Sc3PbC (Pm-3m): adjusting biaxial strain in the (001) plane to reach a prescribed volume per atom

Calculations with PBE, performed in Quantum ESPRESSO, are used to determine the biaxial strain in the (001) plane at which the volume per atom of Sc3PbC (Pm-3m) equals 18.649 Å³ to within 0.040 Å³. Within this study, a crystal can be evaluated at -1.5, -0.75, 0, +0.75 and +1.5 % only.

A first calculation is made at -0.75 % and returns 18.740 Å³.

The result up to this point is too high. Given that stretching a crystal usually gives it more volume, the setting -1.5 % is examined next. It gives 18.515 Å³. Although 18.649 Å³ lies between the results for -1.5 % and -0.75 %, which are adjacent among the available settings, neither result falls within the tolerance. Of the two, -0.75 % comes closest, with 18.740 Å³. Interpolating linearly gives an estimate of about -1.05 %.